The strain along [11-20] under uniaxial stress at which WMo3S8 (P-6m2) reaches a given density

This part of the data set asks at which strain along [11-20] under uniaxial stress the density of WMo3S8 (P-6m2) reaches 5.855 g/cm³, within 0.006 g/cm³. The answer comes from calculations with PBE+D3(BJ) in GPAW. Within this data set, results can only be looked up at -1.5, -0.75, 0, +0.75 and +1.5 %.

Starting at 0 %, the calculation gives 5.827 g/cm³. The current value is too low, and stretching a crystal usually lowers its density. The search therefore moves to −0.75 %, which gives 5.855 g/cm³. The result is within the tolerance, so the search stops here.